I search 9 films that contain phosphorus for a minimum direct gap of 1.511 eV, allowing 0.050 eV. One candidate at a time, I compute the minimum direct gap with HSE06 in the unnamed code. Here is the mean nearest-neighbour distance of each candidate as known from earlier calculations.

| candidate | crystal structure | film | mean nearest-neighbour distance (Å) |
|---|---|---|---|
| CdSiP2(110) | I-42d | 6.0 Å | 2.2793 |
| In4AsP3(11-20) | P3m1 | 10.5 Å | 2.5403 |
| LaZnPO(101) | P4/nmm | 10.9 Å | 2.3535 |
| Ca2PN3(001) | Cmce | 5.6 Å | 1.8550 |
| ZnP2(100) | Pna2_1 | 9.2 Å | 2.2316 |
| Sr2ZnAsP(110) | Cmc2_1 | 4.1 Å | 2.5824 |
| Sr2ZnBiP(010) | P2_1/m | 8.9 Å | 2.5979 |
| Ag3PSe4(100) | Pmn2_1 | 11.8 Å | 2.3629 |
| BaAgP(11-20) | P6_3/mmc | 11.1 Å | 2.7588 |

In earlier results for films that contain phosphorus, the minimum direct gap is mostly smaller when the mean nearest-neighbour distance is larger. This tells me which candidate to try.

My first choice is Ag3PSe4(100), which gives 2.116 eV.

The value is too high, so the next candidate is Sr2ZnBiP(010), with a larger mean nearest-neighbour distance of 2.5979 Å. It yields 1.317 eV.

A linear estimate from the last two results gives a mean nearest-neighbour distance of about 2.5408 Å. The closest remaining candidate is In4AsP3(11-20) (2.5403 Å), which yields 1.831 eV.

A straight line through the last two results puts the target at a mean nearest-neighbour distance of about 2.5762 Å. Of the crystals left, Sr2ZnAsP(110) comes nearest (2.5824 Å), and it gives 1.653 eV.

I made four runs in total. Taken together with the guiding rule, they narrow the mean nearest-neighbour distance of the wanted crystal to the range between 2.5824 Å and 2.5979 Å. Among the candidates still untried, none has a mean nearest-neighbour distance there, so I end the search without a result. The closest value was 1.653 eV, for Sr2ZnAsP(110).